The question is at which pressure the volume per atom of YNbO4 (Cmmm) reaches 12.98 Å³, within 0.03 Å³. I answer it with PBEsol calculations in CP2K. I can run the calculations at 0, 2.5, 5 and 7.5 GPa and at no other settings.

At 0 GPa, the first run comes out at 13.16 Å³. So far the value comes out too high. I choose 2.5 GPa next because pressure lowers the volume per atom, and it gives 12.98 Å³. That is within the tolerance, and the search stops here.